One candidate at a time, SevenNet-0 calculations in SevenNet give the maximum zone-centre phonon frequency without LO shift of 9 crystals with the half-Heusler structure, until one reaches 362.7 cm⁻¹ within 7.0 cm⁻¹.

Known from earlier work, the volume per atom of each candidate is shown below.

| candidate | volume per atom (Å³) |
|---|---|
| CeSO | 18.469 |
| AlCuAg | 17.464 |
| HfNiSi | 16.302 |
| CoPtSi | 14.113 |
| YHF | 13.929 |
| TaNiSi | 14.888 |
| CeTeO | 25.134 |
| HfAgSn | 25.310 |
| CeSeO | 20.600 |

Among crystals with the half-Heusler structure, a larger volume per atom has mostly gone with a lower maximum zone-centre phonon frequency without LO shift in earlier results, and the search uses this.

Starting with HfNiSi, we obtain a maximum zone-centre phonon frequency without LO shift of 262.4 cm⁻¹. Too low. The next candidate should have a smaller volume per atom, so we take YHF (13.929 Å³). Its result is 494.3 cm⁻¹. A straight line through the last two results puts the target at a volume per atom of about 15.276 Å³. Of the remaining candidates, TaNiSi comes nearest, with 14.888 Å³, and it gives 263.5 cm⁻¹. Based on a straight line through the last two values, the target lies at a volume per atom of approximately 14.476 Å³. The closest candidate not yet calculated is CoPtSi, at 14.113 Å³, and its result is 360.7 cm⁻¹. The search stops here, since this crystal meets the requirement. It took four runs.